### Following the maximum zone-centre phonon frequency without LO shift of Ga3AlAs4 (P-4m2) as the biaxial strain in the (001) plane changes, up to the target value

We want the biaxial strain in the (001) plane at which Ga3AlAs4 (P-4m2) has a maximum zone-centre phonon frequency without LO shift of 362.00 cm⁻¹, give or take 1.00 cm⁻¹. To find it we run PBEsol calculations with GPAW 26.7.0. Now, runs can be done at -1, 0, +1 and +2 %, but not at any other setting.

Beginning at 0 %, the result is 375.11 cm⁻¹. That's above the target. Since one run can't tell us the direction, we add a run at +2 %, which gives 362.21 cm⁻¹. So we have hit the target of 362.00 cm⁻¹ within the tolerance, and it took two runs in total.